**Screening crystals of space group P-3m1 that contain nitrogen for a target Fermi velocity**

Goal: among 10 crystals of space group P-3m1 that contain nitrogen, find one with a Fermi velocity of 6.12 ×10⁵ m/s within 0.10 ×10⁵ m/s. The Fermi velocity is computed with PBEsol in VASP for one candidate after another. The geometries come from an earlier relaxation with PBE. The table below gives the known mean atomic mass of each candidate.

\begin{tabular}{lr}
\hline
candidate & mean atomic mass (u) \\
\hline
ZrMoN2 & 53.8 \\
TiWN2 & 64.9 \\
Ti2CN & 30.4 \\
TaMoN2 & 76.2 \\
WMoN2 & 77.0 \\
TiTaN2 & 64.2 \\
CrWN2 & 66.0 \\
NbMoN2 & 54.2 \\
TaWN2 & 98.2 \\
VWN2 & 65.7 \\
\hline
\end{tabular}

My choice follows a trend from earlier results for crystals of space group P-3m1 that contain nitrogen: a higher mean atomic mass mostly means a higher Fermi velocity. First run: ZrMoN2, giving 3.50 ×10⁵ m/s. That is too low, so the next candidate should have a higher mean atomic mass. I chose TaWN2, whose mean atomic mass is 98.2 u. It gives 6.04 ×10⁵ m/s. That is within tolerance of the target, so this is the crystal the search was for.